Searching among crystals of space group Cmmm for a given Debye temperature

I wanted to find out which of 14 crystals of space group Cmmm had a Debye temperature of 392.7 K, within 10.0 K. The candidates were calculated one at a time with PET-OMat-S in UPET. The table below gives the mean atomic mass of every candidate, which was known before the search.

```
candidate,mean atomic mass (u)
MnFe3,55.6
FeCoPd2,81.9
Co2PtRh,104.0
MnFe7,55.7
HfMnGa2,93.2
TaNb2Ru9,106.4
Y2MgNiCu,64.9
MnFe2Co3,57.2
Al4NiPt2Ru,82.2
TaV4RuO12,37.7
NbCo2Mo,76.7
ZrTi2NbB8,30.5
Ge3SnS4,58.1
Al4CuAg,46.6
```

Earlier results for crystals of space group Cmmm showed that those with a higher mean atomic mass mostly had a lower Debye temperature, and this was used to guide the choice of candidates.

The search began with HfMnGa2. Its Debye temperature came out as 264.3 K. This was too low, so a crystal with a lower mean atomic mass was chosen next: FeCoPd2, whose mean atomic mass was 81.9 u. It gave 380.5 K. The value was too low. The next candidate therefore had a lower mean atomic mass: NbCo2Mo, with 76.7 u, which gave 395.3 K. The result was within the tolerance, so this crystal was the one looked for.